# Crystals that contain antimony: selection by formation energy

Using PBE+U in VASP 6.6.1, the formation energy is calculated for candidates from a set of 11 crystals that contain antimony, one after another, until one reaches -0.475 eV/atom within 0.070 eV/atom.

The following table summarizes the volume per atom of the candidates, as obtained in earlier calculations.

```
candidate    structure  volume per atom (Å³)
EuAl2Sb4          Pnma                 30.36
EuAgSbS3        P2_1/c                 25.43
Al2Co2Sb2O9       Pbam                 11.89
Li6Mn5SbO12       C2/m                 10.87
CrSb6P2O16          C2                 14.16
Gd10CoSnSb4       I422                 28.03
LiCo2SbO4       P4/nmm                 13.22
Gd10NiSb5         I422                 27.88
YCr2SbO6          C2/c                 12.70
Eu2FeSb2        P6_3mc                 29.57
Na3Gd3ZnSb4     Cmc2_1                 28.59
```

Earlier results for crystals that contain antimony indicate that the volume per atom and the formation energy mostly rise together. Candidates with a larger volume per atom are therefore expected to have a higher formation energy.

Starting with Gd10NiSb5, the search obtains a formation energy of -0.779 eV/atom. This is too low, so the next candidate should have a larger volume per atom: EuAl2Sb4, with 30.36 Å³. It gives -0.342 eV/atom. A straight line through the last two results places the target at a volume per atom of about 29.61 Å³. Of the remaining candidates, Eu2FeSb2 comes nearest, with 29.57 Å³, and it gives -0.515 eV/atom. This crystal meets the target of -0.475 eV/atom within the tolerance, and the search ends after three runs.